The question was at which strain along [1-100] under uniaxial stress the transverse strain of NiAuO2 (P6_3/mmc) reached -0.543 %, within 0.100 %. I answered it with calculations using PBEsol in VASP. Runs were possible at -3, -1.5, +1.5 and +3 % and at no other settings.

I started at -3 %, which gave 1.034 %. With the result too high, I used the fact that a crystal that is stretched in one direction usually shrinks across it to pick the side of the next step. +1.5 % gave -0.510 %. Since that was close enough to -0.543 %, no further runs were needed.